Selecting among crystals that contain phosphorus by maximum atomic spin moment

Calculations with PBE+U in VASP determine the maximum atomic spin moment of 12 crystals that contain phosphorus, one at a time, until one comes to 7.1 μB, within 0.2 μB. Below is the volume per atom of each candidate, taken from earlier calculations.

| candidate | structure | volume per atom (Å³) |
|---|---|---|
| Cr3NiP4O16 | Pm | 11.3 |
| SrEuP2 | P-62m | 28.0 |
| BaMn2P2O8 | P-3 | 16.5 |
| VPbP2O8 | C2/c | 13.6 |
| VCuP2O8 | P2_1/m | 12.2 |
| Eu2Ni9Cu3P7 | P-6 | 13.2 |
| CsMnP3O9 | P-6c2 | 15.7 |
| GdMnP | P-62m | 18.1 |
| CrCu2P2O8 | P-1 | 12.3 |
| V2CdP4O14 | P-1 | 12.6 |
| Li5Mn3P4O16 | Pm | 10.8 |
| Gd2Cu3P4 | Ibam | 16.8 |

The choice among crystals that contain phosphorus is guided by earlier results. Within crystals that contain phosphorus, a larger volume per atom mostly comes with a larger maximum atomic spin moment. Li5Mn3P4O16 comes first and gives a maximum atomic spin moment of 4.6 μB. The result falls short of the target. CsMnP3O9, whose volume per atom is larger at 15.7 Å³, follows and gives 4.7 μB. This is too low, so a crystal with a larger volume per atom is next: GdMnP, at 18.1 Å³. It gives 7.0 μB. This crystal meets the target of 7.1 μB, so the search stops here.